We want the share of Sb replaced by As at which GaAlSb2 (P3m1) has a mean nearest-neighbour distance of 2.485 Å. A deviation of up to 0.010 Å is acceptable. The calculations use PBEsol in GPAW 26.7.0. Runs are available only at 0, 25, 50, 75 and 100 %.

The starting point is 50 %. There the value is 2.516 Å. This value is too high. One run does not show which way to go. So a second run is made at 75 %, and it gives 2.488 Å. This meets the target within the tolerance. The search took two runs.